Using VASP with r2SCAN, runs at several values of the pressure are made until the volume per atom of SnS (rock salt) is within 0.08 Å³ of 22.95 Å³. Runs are available only at the following settings: 0, 1.5, 3 and 4.5 GPa.

Starting at 0 GPa, the calculation gives 24.53 Å³. So far the result is too high. It is known that pressure lowers the volume per atom, which points the search toward 1.5 GPa. That run gives 23.94 Å³. A straight line through the last two runs reaches the target at about 4.0 GPa. The nearest available setting is 4.5 GPa, which gives 22.94 Å³. The result lies within the tolerance, and the search is finished.